# The biaxial strain in the (010) plane at which LaGaO3 (Imma) reaches a chosen minimum direct gap

Using PBEsol in Quantum ESPRESSO, we calculate the minimum direct gap of LaGaO3 (Imma) at several values of the biaxial strain in the (010) plane until it reaches 3.719 eV, within 0.006 eV. Calculations are available only at -2.4, -1.6, -0.8 and 0 %, so the answer has to be chosen from among these settings.

The first run, at 0 %, gives 3.630 eV. We started at one end of the available settings, and the value there is too low. Only the settings on the opposite side can help, so the next run uses -0.8 % and yields 3.677 eV.

A straight line through the last two runs reaches the target at about -1.51 %. The nearest available setting is -1.6 %, which gives 3.715 eV. With this result inside the tolerance, the search is finished.